Question: at what strain along [010] under uniaxial stress does the transverse speed of sound of AlGaSbP (Pmm2) reach 2.937 km/s, within 0.005 km/s? I answered this with PBEsol calculations in Quantum ESPRESSO. Only -3.6, -2.4, -1.2 and 0 % can be run, and nothing in between.

I began at -1.2 % and got 2.950 km/s. That is too high, and one run does not show which direction helps, so I ran -3.6 % as well: 2.868 km/s. Since -3.6 % and -1.2 % bracket the target, I ran -2.4 % in between. Result: 2.938 km/s. This meets the target within the tolerance. Total: three runs.

All runs described above, in the order they were made:

```json
[
  {"strain (%)": -1.2, "transverse speed of sound (km/s)": 2.950},
  {"strain (%)": -3.6, "transverse speed of sound (km/s)": 2.868},
  {"strain (%)": -2.4, "transverse speed of sound (km/s)": 2.938}
]
```